Goal: find among 10 crystals that contain sulfur a crystal whose effective hole mass is 1.49 mₑ, within 0.01 mₑ. Each candidate was calculated separately with PBEsol+D3 in SIESTA 5.4.2. The crystal structures had been relaxed with PBE before these calculations. Each candidate's band gap had been calculated earlier. These values are given below.

| candidate | structure | band gap (eV) |
|---|---|---|
| Cd6SeS5 | P3m1 | 0.75 |
| Zn5Te2S3 | R3m | 0.35 |
| Be3Cd3Se5S | P3m1 | 1.02 |
| Zn5CdS6 | P3m1 | 1.58 |
| SiGeSN2 | Cm | 2.80 |
| Lu3CuTe2S3 | P-62m | 1.43 |
| MgZn4SeS4 | R3m | 1.78 |
| Na2Bi2TeS3 | Cm | 1.10 |
| Zn6SeS5 | P3m1 | 1.62 |
| Mg6SeS5 | P3m1 | 2.65 |

Earlier results had shown that, for crystals that contain sulfur, the band gap and effective hole mass mostly rise together, a larger band gap going with a larger effective hole mass. This informed the choice.

For Cd6SeS5, the first candidate, the result was 0.35 mₑ.

Since the result was too low, we chose Mg6SeS5, with a larger band gap (2.65 eV). Its result was 0.71 mₑ.

Too low. The next candidate, SiGeSN2, had a larger band gap of 2.80 eV and came out at 1.49 mₑ.

That matched the target of 1.49 mₑ, and no further crystals were checked.